### Screening crystals that contain niobium for a target transverse speed of sound

Which of these 11 crystals that contain niobium comes to a transverse speed of sound of 2.333 km/s within 0.070 km/s? Candidates are taken one at a time, with SevenNet-0 calculations in SevenNet 0.13.0.

The mean atomic mass of every candidate is already known and is listed below.

| candidate | structure | mean atomic mass (u) |
|---|---|---|
| Nb6CN2 | P-31m | 66.38 |
| Nb2GeC | R-3m | 67.61 |
| Ta3Nb | P4/mmm | 158.94 |
| Zr3Nb3Hg2 | R-3 | 119.20 |
| Nb5Pt2Mo | P-4m2 | 118.83 |
| NbAlRu2 | P4/mmm | 80.51 |
| LaYNb2O8 | C2 | 45.13 |
| TiNbC | P3m1 | 50.93 |
| Ba2NbFeO6 | Amm2 | 51.94 |
| NbMo3 | P4/mmm | 95.19 |
| Ti2Ta2NbRu5 | P4/mmm | 105.59 |

The choice is steered by earlier results for crystals that contain niobium, in which mean atomic mass and transverse speed of sound mostly move in opposite directions, a higher mean atomic mass going with a lower transverse speed of sound. Starting with LaYNb2O8: 2.605 km/s. Too high. Moving to a higher mean atomic mass, we try Ba2NbFeO6 (51.94 u), which gives 3.210 km/s. The rule of thumb fails for Ba2NbFeO6, whose result is further off than before. So more than mean atomic mass is at work here. Carrying on. As the result is above the target, the next candidate should have a higher mean atomic mass. NbMo3, at 95.19 u, comes out at 2.015 km/s. By a linear estimate the target sits at a mean atomic mass of about 83.68 u, so the next candidate is NbAlRu2, with 80.51 u, the nearest of those left. Result: 2.359 km/s. This is the crystal we were looking for, so the search stops here.